The task is to find which of 12 crystals of three elements has a minimum direct gap of 2.8 eV, give or take 0.2 eV. Each candidate is calculated in turn with HISS, using the unnamed code. The crystal structures used here had been relaxed beforehand with a different method, r2SCAN. The mean atomic mass of every candidate is already known and is listed in the table below.

| candidate | mean atomic mass (u) |
|---|---|
| GaInO3 (P6_3/mmc) | 46.51 |
| AlIn2Sb3 (P3m1) | 103.65 |
| AlInO3 (R32) | 37.96 |
| MgHg2S3 (Imm2) | 86.94 |
| AlIn2P3 (P3m1) | 58.26 |
| ZnHgSe2 (Pmn2_1) | 105.98 |
| La5As4P (Immm) | 102.52 |
| AlIn2As3 (P3m1) | 80.23 |
| Ga6AsN5 (P31m) | 46.94 |
| CdZnS2 (P3m1) | 60.48 |
| KTaO2 (P6_3/mmc) | 63.01 |
| ZrSnO4 (P2_1/c) | 45.66 |

In earlier results for crystals of three elements, the mean atomic mass and the minimum direct gap have mostly moved in opposite directions, so that a higher mean atomic mass meant a smaller minimum direct gap. The search follows this trend.

For AlInO3, tried first, the minimum direct gap is 5.7 eV. The result is above the target. Turning to a crystal with a higher mean atomic mass, we pick AlIn2As3 (80.23 u) and get 1.3 eV. Following a straight line through the latest pair of results gives a mean atomic mass of about 65.82 u. At 63.01 u, KTaO2 is the closest candidate left, and it gives 2.5 eV. A linear estimate from the two latest results suggests a mean atomic mass of roughly 58.70 u. Among those not yet tried, AlIn2P3 is nearest, with 58.26 u. Its result is 2.4 eV. The rule of thumb does not hold for AlIn2P3, whose result moved away from the target. Other things besides the mean atomic mass matter, so the search continues. Since the value falls short, the search moves to Ga6AsN5, whose mean atomic mass of 46.94 u is lower. It gives 2.8 eV. With this, the target of 2.8 eV is met within the tolerance, and the search among the crystals is over.